Goal: find the thickness of a film with (001) faces at which TiSi (Pnma) has a density of states near the Fermi level of 0.863 states/eV per atom (±0.020 states/eV per atom). All runs used PBE in GPAW. Runs are only available at 5, 7.5, 10 and 12.5 Å.

First run at 5 Å, result 1.270 states/eV per atom.
The value from the first run, at the edge of the available settings, is too high. That leaves one direction only, and 7.5 Å gives 1.067 states/eV per atom.
That moved the right way but too little. At 10 Å I get 0.874 states/eV per atom.
That is close enough, so the search stops after three runs.